## Volume per atom of Pt (fcc) as a function of pressure

We want to know the pressure at which Pt (fcc) has a volume per atom of 14.4 Å³, to within 0.1 Å³. The runs below were done with r2SCAN in the unnamed code. Keep in mind that runs exist for 0, 5, 10 and 20 GPa only.

A first calculation at 10 GPa yields 14.8 Å³. Given that the value is too high and that pressure lowers the volume per atom, the appropriate next setting is 20 GPa. It yields 14.4 Å³. Since this is within the tolerance, the search is complete.